Which thickness of a film with (11-20) faces gives GaAs (wurtzite) an ionisation energy of 5.323 eV, within 0.020 eV? Each run is a PBE+D3(BJ) calculation in VASP 6.6.1. Geometry relaxation was done separately, with r2SCAN. Calculations can be done at 4.1, 6.1, 8.1 and 10.2 Å only.

At 10.2 Å the calculation gives 5.089 eV.

With the first run at one end of the range and its value too low, there is only one direction left to search. 6.1 Å comes next and yields 5.322 eV. That is near enough to 5.323 eV, so the search ends after two runs.